At which share of S replaced by Se does the lattice parameter c of Bi3SbTe3S3 (Cm) reach 7.2381 Å, within 0.0060 Å? This was determined with PET-MAD-S 1.6+D3(BJ) calculations in UPET. At 0, 33.3, 66.7 and 100 %, and at no other setting, runs could be performed.

The first run, at 66.7 %, gives 7.3165 Å. Because the value is too high and one point alone gives no direction, the next run is placed at 100 %. It yields 7.3509 Å. Reversing direction after the last step, the calculation at 33.3 % gives 7.2627 Å. The linear estimate based on the last two runs is about 15 %. Running at the nearest available setting, 0 %, yields 7.2351 Å. With this value inside the tolerance, the search is complete.

Listed in the following table, in the order in which they were carried out, are all runs described above.

| share replaced (%) | c (Å) |
|---|---|
| 66.7 | 7.3165 |
| 100 | 7.3509 |
| 33.3 | 7.2627 |
| 0 | 7.2351 |